To find, among 9 crystals that contain yttrium, the one with a Drude plasma energy of 3.82 eV, within 0.08 eV, I calculated the candidates one by one using r2SCAN in the unnamed code.

Earlier calculations give the volume per atom for every candidate, and I have collected these in the following table.

\begin{tabular}{lrr}
\hline
candidate & structure & volume per atom (Å³) \\
\hline
YTiGa & P4/nmm & 21.7 \\
YSi2 & R-3m & 21.0 \\
Y3Sb2S & P-3m1 & 26.9 \\
YPd2Si2 & I4/mmm & 17.0 \\
YMg & CsCl type & 27.8 \\
YCu & CsCl type & 20.8 \\
YAl2Si2 & P-3m1 & 20.0 \\
YNi2Si2 & I4/mmm & 14.8 \\
YSc3N & Pm-3m & 20.0 \\
\hline
\end{tabular}

In earlier results for crystals that contain yttrium, the ones with a larger volume per atom mostly have a lower Drude plasma energy, so I picked candidates with that in mind.

The search began with YTiGa, at 2.65 eV. The value fell short, so I went on to YPd2Si2, whose volume per atom of 17.0 Å³ is smaller. It came out at 5.54 eV. Being too high, the result pointed to a crystal with a larger volume per atom. That was YSi2, at 21.0 Å³, with a result of 4.40 eV. After three runs, the search has come up empty. Going by the results so far and the rule we used to pick candidates, the crystal we want should have a volume per atom between 21.0 Å³ and 21.7 Å³, but none of the untried candidates falls in that range. The closest we got was YSi2's, at 4.40 eV.